This page tracks a search for the pressure that brings the band gap of Zr2TiGeO8 (Cm) to 5.033 eV within 0.020 eV, with each run done in VASP at the B3LYP level. Structure relaxation was done separately with r2SCAN before the calculations shown here. The settings open to us are 0, 5, 10, 15 and 20 GPa, and no runs are possible in between.

Starting from 20 GPa, the result is 5.403 eV. The first run used the setting at the very end of the range, and its result came out too high. That leaves only the settings on one side of it, so the next run used 15 GPa, which gave 5.354 eV.

That moved in the right direction without reaching the target, so we continue to 10 GPa and get 5.238 eV. A linear estimate based on the last two runs suggests about 1.2 GPa, so the next run is at 0 GPa, which comes out at 5.041 eV. This meets the tolerance, and the search is finished.